### Films that contain phosphorus: selection by electron affinity

Search across 12 films that contain phosphorus. Target electron affinity: 3.77 eV ± 0.03 eV. Each candidate is run with PBEsol+D3(BJ) in GPAW. Before this step, each structure was relaxed with PBEsol. For each candidate, band gap is already known from earlier calculations:

| candidate | crystal structure | film | band gap (eV) |
|---|---|---|---|
| AlIn2SbP2(100) | Imm2 | 8.4 Å | 1.0 |
| AlGa2P3(100) | I-4m2 | 7.7 Å | 1.2 |
| In20Sb2As3P15(11-20) | – | 10 Å, Sb at the surface | 0.9 |
| Ga2PN(11-20) | P3m1 | 7.0 Å | 1.1 |
| In2SbP(11-20) | R3m | 6.6 Å | 0.3 |
| Ga2AsP(11-20) | P3m1 | 7.8 Å | 1.6 |
| Al2GaAsP2(010) | Imm2 | 17.6 Å | 0.9 |
| GaInP2(11-20) | P3m1 | 8.0 Å | 1.7 |
| AlGaSbP(11-20) | P3m1 | 8.2 Å | 1.2 |
| AgBiPI(11-20) | R3m | 8.1 Å | 0.7 |
| Ga3Sb2P(10-10) | – | 11 Å, P at the surface | 0.4 |
| GaIn4P5(100) | Imm2 | 8.2 Å | 1.2 |

The choice follows a trend seen before in films that contain phosphorus. A larger band gap there mostly means a smaller electron affinity.

The first crystal calculated is AlGa2P3(100), with an electron affinity of 4.24 eV.

This is too high, so a crystal with a larger band gap comes next: GaInP2(11-20), whose band gap is 1.7 eV. It gives 3.72 eV.

Straight-line estimate for band gap: 1.7 eV. Of the remaining crystals, Ga2AsP(11-20) (1.6 eV) comes closest. Result 3.77 eV.

This crystal meets the target within tolerance. The search stops here.